In this exercise, the lattice parameter a of 9 crystals of space group P4_2/mmc is calculated one at a time with SCAN in VASP until one comes within 0.020 Å of 3.636 Å. The mean atomic mass of each candidate is already known and is listed below:

```
candidate  mean atomic mass (u)
PdSe                       92.7
PtSe                      137.0
PtO                       105.5
PdS                        69.2
PtTe                      161.3
PdO                        61.2
SnS                        75.4
CrO                        34.0
PtS                       113.6
```

In earlier results for crystals of space group P4_2/mmc, crystals with a higher mean atomic mass mostly show a larger lattice parameter a. That is the rule used here to select candidates.

The search begins with CrO, whose lattice parameter a is 2.930 Å. Too low. A higher mean atomic mass is needed, so PtS (113.6 u) is next, giving 3.465 Å. Taking a straight line through the last two points, the target falls at a mean atomic mass of about 139.0 u. Nearest among the rest is PtSe at 137.0 u, giving 3.638 Å. This crystal matches the target of 3.636 Å within the tolerance, so it is the one we were looking for.